Finding the biaxial strain in the (001) plane at which CoPt3Ge4 (Pm) reaches a target density

This section seeks the biaxial strain in the (001) plane that brings the density of CoPt3Ge4 (Pm) to 12.139 g/cm³, within 0.007 g/cm³. The calculations are done with SevenNet-l3i5 in SevenNet. Only the settings 0, +0.75, +1.5 and +2.25 % were available for the runs.

At 0 %, the first run yields 12.185 g/cm³. It is known that stretching a crystal usually lowers its density. With the present value too high, the next run therefore uses +1.5 %, which yields 12.096 g/cm³. From a straight line through the last two points, about +0.78 % should reach the target. Running at the nearest setting, +0.75 %, gives 12.140 g/cm³. With this value inside the tolerance, the search is complete after three runs.